Search over pressure for a given mean nearest-neighbour distance of GaSbTe2Se (R3m)

The question addressed here is which pressure gives GaSbTe2Se (R3m) a mean nearest-neighbour distance of 2.823 Å, to within 0.002 Å. Runs are carried out with rev-vdW-DF2 in VASP 6.6.1. Runs may be carried out at 0, 1, 2 and 4 GPa, and at no other settings.

The search begins at 0 GPa, where the value is 2.866 Å. The value so far is too high. Since pressure usually brings the atoms closer together, the next setting lies on the side this indicates, and 1 GPa gives 2.855 Å. On a linear estimate from the two most recent runs, the target lies near 3.9 GPa. A run at 4 GPa, the nearest available setting, gives 2.824 Å. This is within tolerance of the target, so the search ends here.